Among 10 crystals that contain indium, one with an effective hole mass of 0.07 mₑ, within 0.01 mₑ, is sought. Calculations use PBE+D3(BJ) in CP2K, one candidate per run.

Candidate minimum direct gaps from earlier calculations are tabulated below.

```
candidate	structure	minimum direct gap (eV)
AlInCdO4	R3m	1.101
Ga3InP4	R3m	0.974
GaIn5Se6	Cm	0.318
LaInTe3	P3m1	0.551
Al3In2As4P	Cm	0.997
GaInSeS	P3m1	0.536
Ga2InN3	I-4m2	0.575
AlGa2InAs4	P-4m2	0.337
AlGaInP3	Imm2	1.474
Ga5InTe6	Cm	0.684
```

Within crystals that contain indium, earlier results link a larger minimum direct gap to a larger effective hole mass in most cases. The selection relies on this.

First run: GaInSeS, giving 0.20 mₑ.

The result is above the target, so the next candidate has a smaller minimum direct gap: AlGa2InAs4, at 0.337 eV. It gives 0.07 mₑ.

This is the crystal sought, and the search ends.